Searching nickel-doped crystals that contain silver for a target change in volume per atom

Among 9 nickel-doped crystals that contain silver, the workflow searches for one with a change in volume per atom of -1.48 % within 0.06 %. The change in volume per atom is obtained from PET-OMat-S calculations in UPET, one candidate at a time.

Previous calculations have determined the distance to the site's neighbours of each candidate. These values are collected in the table below.

\begin{tabular}{lrrr}
\hline
candidate & crystal structure & defect & mean distance to neighbours (Å) \\
\hline
Ag & fcc & Ni-doped, cell of 27 atoms & 2.876 \\
LiAl2AgPd4 & R-3m & Ni-doped, cell of 32 atoms & 2.807 \\
NaSc2AgTe2Se2 & P4/mmm & Ni-doped, cell of 32 atoms & 2.704 \\
InAg3O2 & R-3m & Ni-doped, cell of 24 atoms & 1.840 \\
LiAg2 & P-3m1 & Ni-doped, cell of 27 atoms & 2.829 \\
Ag3Pt & Cu3Au type & Ni-doped, cell of 32 atoms & 2.850 \\
Al6CuAg & Pmmm & Ni-doped, cell of 32 atoms & 2.720 \\
CuAgO & Cmme & Ni-doped, cell of 24 atoms & 1.874 \\
AlAgTe2 & Pm & Ni-doped, cell of 32 atoms & 2.528 \\
\hline
\end{tabular}

The choice of candidates is guided by earlier results for nickel-doped crystals that contain silver: there, a larger distance to the site's neighbours mostly comes with a larger change in volume per atom.

The first candidate is Ni-doped InAg3O2, with a calculated change in volume per atom of -3.61 %.

Because the value is too low, the search turns to Ni-doped LiAl2AgPd4, which has a larger distance to the site's neighbours (2.807 Å). The calculation gives -1.67 %.

The result is below the target. The search therefore moves to a crystal with a larger distance to the site's neighbours, Ni-doped Ag (2.876 Å), which gives -1.51 %.

That meets the target of -1.48 % within the tolerance, and the search stops after three runs.